For TiVO4 (Cmmm), we look for the biaxial strain in the (100) plane at which the density comes to 4.229 g/cm³, within 0.010 g/cm³. Each run is a calculation with MACE-MPA-0 in MACE. Calculations are available only at the following settings: -0.8, 0, +0.8 and +1.6 %.

We start at 0 % and obtain 4.258 g/cm³.

The value so far is too high. Since stretching a crystal usually lowers its density, the next setting should lie on the side this indicates, so we try +0.8 %. It gives 4.207 g/cm³.

Since 0 % and +0.8 % are adjacent settings and their results bracket 4.229 g/cm³ without either being close enough, no setting satisfies the target. The best we can do is +0.8 %, which gives 4.207 g/cm³. A straight line through the two results crosses the target near +0.45 %.